The question was which strain along [010] under uniaxial stress brings the volume per atom of AlGa2InSb4 (Pmm2) to 32.071 Å³, give or take 0.030 Å³. I answered it with PET-OMat-S runs in UPET 0.3.1. We can only run it at 0, +1.5, +3 and +4.5 %.

The starting point was 0 %, which gave 31.632 Å³. We are too low at this point. It is known that stretching a crystal usually gives it more volume. That points to +1.5 %, which gives 31.863 Å³.

Drawing a straight line through the last two points gives about +2.9 %. The closest I could run was +3 %, which gave 32.086 Å³. This lies within the tolerance of the target. The search took three runs.